# Selecting among crystals that contain antimony by density

The aim is to identify one of 12 crystals that contain antimony with a density of 7.85 g/cm³, accurate to 0.20 g/cm³, and LDA calculations in the unnamed plane-wave code are carried out candidate by candidate.

The following table records the mean atomic mass, already known for every candidate.

| candidate | structure | mean atomic mass (u) |
|---|---|---|
| Al3InSb4 | Cm | 85.35 |
| B2SbN | P-6m2 | 39.35 |
| Zn3Sb4O6F6 | I-43m | 47.01 |
| SbAs | R3m | 98.34 |
| InAlSb2 | P-4m2 | 96.33 |
| SbAs | rock salt | 98.34 |
| Na3SbH | Pm-3m | 38.35 |
| Sb2S3 | Pnma | 67.94 |
| LaSb | rock salt | 130.34 |
| Ta3Sb | Pm-3n | 166.15 |
| InSb3 | Fm-3m | 120.03 |
| In3Sb | Cu3Au type | 116.55 |

Since earlier results for crystals that contain antimony show that those with a higher mean atomic mass mostly have a higher density, the mean atomic mass of each candidate offered a guide to where its density would lie.

1. The first calculation, for SbAs (rock salt), returns 6.96 g/cm³.
2. Too low a result leads next to In3Sb, whose mean atomic mass of 116.55 u is higher, and the calculation gives 7.58 g/cm³.
3. A straight line through the last two results puts the target at a mean atomic mass of about 124.48 u. Of the remaining candidates, InSb3 comes nearest with 120.03 u, and it gives 7.89 g/cm³.

The crystal thus satisfies the requirement, and the search concluded after three runs.